Crystals of space group R3 screened by minimum optical phonon frequency

Of 10 crystals of space group R3, one with a minimum optical phonon frequency of 53.14 cm⁻¹, within 3.00 cm⁻¹, is sought. Each candidate is calculated in turn with PET-OMat-S in UPET.

The mean nearest-neighbour distance of each candidate is known from earlier calculations:

| candidate | mean nearest-neighbour distance (Å) |
|---|---|
| HfFe2PbO6 | 2.0502 |
| Mn4SiGe3 | 2.3973 |
| Ir4Si3Ge | 2.4786 |
| Al4Ni3Pt | 2.4387 |
| Ru3WGe4 | 2.4574 |
| NiAuSn2 | 2.6357 |
| TiAlBi2O6 | 2.0168 |
| AlNi2SbO6 | 1.9630 |
| HfNi2SnO6 | 2.0503 |
| Ru4SiPb3 | 2.5262 |

In earlier results for crystals of space group R3, the minimum optical phonon frequency is mostly lower where the mean nearest-neighbour distance is larger. This is used to select among the candidates.

Run 1, NiAuSn2: 49.83 cm⁻¹. The result falls short of the target. Next: Ru4SiPb3, whose mean nearest-neighbour distance is smaller (2.5262 Å). Result: 51.95 cm⁻¹. This crystal is the one sought, and the search ends.